We look for a crystal among 11 crystals that contain copper with an elastic constant C12 of 36.3 GPa. A deviation of up to 5.0 GPa is accepted. Each candidate is calculated separately with UPET 0.3.1 at the PET-OMAD-S level.

Earlier calculations give the volume per atom of each candidate. The table below lists them.

```
candidate   structure  volume per atom (Å³)
KCu4S3         P4/mmm                 16.76
Al3Cu            R-3m                 14.69
CdCu2GeTe4        I-4                 28.19
Ta2Al5Cu       P4/mmm                 15.34
SrZn2Cu3       P6/mmm                 16.27
TiTaCu2       Heusler                 14.29
GaCuSe2         I-42d                 21.48
Ta2CuRu        I4/mmm                 15.00
KCuTe        P6_3/mmc                 28.03
AlCuS2          I-42d                 18.05
La2Cu2SnPb      P-6m2                 24.10
```

Earlier results for crystals that contain copper show a trend. Those with a larger volume per atom mostly have a lower elastic constant C12. We use this to guide the choice.

We start with SrZn2Cu3. The result is 52.1 GPa.

Too high. We move to a larger volume per atom and try AlCuS2 (18.05 Å³). The result is 73.3 GPa.

The rule of thumb fails for AlCuS2. Its result moved away from the target, so the volume per atom is not the whole story. Since the value is too high, we look for a larger volume per atom. GaCuSe2 has 21.48 Å³. It gives 56.2 GPa.

The last two results suggest, by a straight line, a volume per atom of about 25.47 Å³. Among those left, La2Cu2SnPb is nearest with 24.10 Å³. It yields 61.1 GPa.

Against expectation, La2Cu2SnPb lands further from the target. Other factors besides the volume per atom play a role. Since the value is too high, we look for a larger volume per atom. KCuTe has 28.03 Å³. It gives 34.5 GPa.

This crystal meets the target of 36.3 GPa within the tolerance. We stop here, after five runs.